PBEsol calculations in VASP 6.6.1 are used to find at which pressure the density of Ca3Zn4As4 (Immm) equals 5.27 g/cm³, within 0.04 g/cm³. The accessible settings are limited to 0, 2.5, 5 and 10 GPa, and no intermediate values can be run.

Starting at 10 GPa, the result is 5.83 g/cm³. Physically, pressure raises the density. The value so far being too high, the next run uses 2.5 GPa and produces 5.35 g/cm³. This moved toward the target without reaching it, so 0 GPa is tried next and gives 5.16 g/cm³. No setting meets the tolerance. The target of 5.27 g/cm³ lies between the results for 0 GPa and 2.5 GPa, which are neighbouring settings, but neither result is close enough. The closest is 2.5 GPa, with 5.35 g/cm³. A straight line between the two results reaches the target at about 1.4 GPa.

All runs described above are listed below in the order in which they were made.

<table>
<tr><th>pressure (GPa)</th><th>density (g/cm³)</th></tr>
<tr><td>10</td><td>5.83</td></tr>
<tr><td>2.5</td><td>5.35</td></tr>
<tr><td>0</td><td>5.16</td></tr>
</table>